Which of the 11 films that contain zinc has a surface energy of 0.437 J/m²? A result within 0.050 J/m² is accepted, and the surface energy is obtained for each candidate separately from r2SCAN calculations in VASP.

For each candidate, the mean nearest-neighbour distance has been calculated previously. These values are collected in the table.

```
candidate        crystal structure    film  mean nearest-neighbour distance (Å)
ZnSiN2(100)                 Pna2_1   7.9 Å                                1.743
Zn5Te4Se(11-20)                R3m   6.4 Å                                2.541
MgZn2Se3(11-20)               P3m1   8.1 Å                                2.423
Zn2HgTe3(11-20)               P3m1   4.4 Å                                2.607
Zn2CdS3(110)                Cmc2_1  11.7 Å                                2.330
ZnO(110)               zinc blende  11.3 Å                                1.934
ZnInAgTe3(010)                  Cm   4.5 Å                                2.635
ZnAg3(0001)               P6_3/mmc   4.6 Å                                2.789
MgZnO2(11-20)                 P3m1   8.2 Å                                1.923
MgZn2CdS4(010)                  Cm   9.8 Å                                2.340
ZnHgS2(11-20)                  R3m   7.9 Å                                2.341
```

For films that contain zinc, earlier results indicate that the surface energy is mostly lower where the mean nearest-neighbour distance is larger. This trend is used in choosing the next candidate.

ZnInAgTe3(010) is calculated first. The result is 0.238 J/m². This is too low, so a crystal with a smaller mean nearest-neighbour distance is taken next: Zn2HgTe3(11-20), whose mean nearest-neighbour distance is 2.607 Å. It gives 0.188 J/m². The rule of thumb is not followed by Zn2HgTe3(11-20), whose result lies further from the target. Factors other than the mean nearest-neighbour distance must therefore play a part, and the search is continued. A value below the target calls for a crystal with a smaller mean nearest-neighbour distance. The choice falls on MgZn2Se3(11-20) (2.423 Å), which yields 0.441 J/m². The crystal sought has thus been found, after three runs.